This report covers a search among 16 films with (11-20) faces for an electron affinity of 3.233 eV within 0.070 eV. Each candidate is calculated separately with PBEsol in VASP 6.6.1. The crystal structures were relaxed with PBE beforehand.

Starting point: band gap per candidate, from earlier calculations.

| candidate | crystal structure | film | band gap (eV) |
|---|---|---|---|
| SiGe(11-20) | P-3m1 | 5.9 Å, H-capped | 1.864 |
| B2PN(11-20) | P3m1 | 8.7 Å | 0.781 |
| SiGe5(11-20) | P3m1 | 8.1 Å, H-capped | 0.979 |
| ScInN2(11-20) | R-3m | 6.6 Å | 0.332 |
| BaSrO2(11-20) | – | 8 Å, Ba at the surface | 1.815 |
| ZnTe(11-20) | wurtzite | 6.5 Å | 2.006 |
| Ga2AsP(11-20) | P3m1 | 7.9 Å | 1.498 |
| Cd2TeSe(11-20) | P3m1 | 9.1 Å | 1.437 |
| GeSn2Te2Se(11-20) | P3m1 | 6.5 Å | 0.533 |
| Al2Ga3P5(11-20) | R3m | 5.8 Å | 0.483 |
| AlInSbAs(11-20) | R3m | 6.5 Å | 0.208 |
| ZnCdTeSe(11-20) | R3m | 8.8 Å | 1.409 |
| InN(11-20) | wurtzite | 5.4 Å | 0.351 |
| GeSn2C(11-20) | P3m1 | 7.9 Å | 0.343 |
| CaAl2SiPb(11-20) | P3m1 | 8.7 Å | 0.190 |
| SnPbO2(11-20) | R3m | 7.6 Å | 1.340 |

In earlier results for films with (11-20) faces, band gaps and electron affinities mostly moved in opposite directions: a larger band gap, a smaller electron affinity. This trend guides the selection here. Run 1: GeSn2C(11-20), 4.166 eV. This is too high, so a crystal with a larger band gap is next: B2PN(11-20), with 0.781 eV. It gives 3.966 eV. The result is too high. SnPbO2(11-20), with a larger band gap (1.340 eV), follows and gives 3.345 eV. Fitting a straight line to the last two results gives a band gap near 1.441 eV. Cd2TeSe(11-20), with 1.437 eV, is closest among those left and returns 4.185 eV. Cd2TeSe(11-20) deviates from the expected trend: its value moved away from the target. Band gap alone does not determine the outcome. Continuing. Since the result is above target, SiGe(11-20) is chosen for its larger band gap of 1.864 eV. It gives 3.188 eV. The search ends here with this crystal. Total: five runs.